Target: a band gap of 2.684 eV for Mg2ZnO3 (C2/m), within 0.010 eV. Setting varied: biaxial strain in the (001) plane. Method: PBE in VASP. For this question, the choice is limited to -1.5, -0.75, 0, +0.75 and +1.5 %, since those are the only settings at which runs are possible.

At 0 %, the result is 2.654 eV. The value is below the target. With only one point we cannot tell the direction, so we try +0.75 %, which gives 2.588 eV. Wrong direction. The next run is on the other side, at −0.75 %, and yields 2.716 eV. The search ends without a match. Settings −0.75 % and 0 % are adjacent and bracket the target of 2.684 eV, yet both miss the tolerance. Of the two, 0 % comes closest with 2.654 eV. Interpolating linearly between them puts the target at roughly −0.36 %.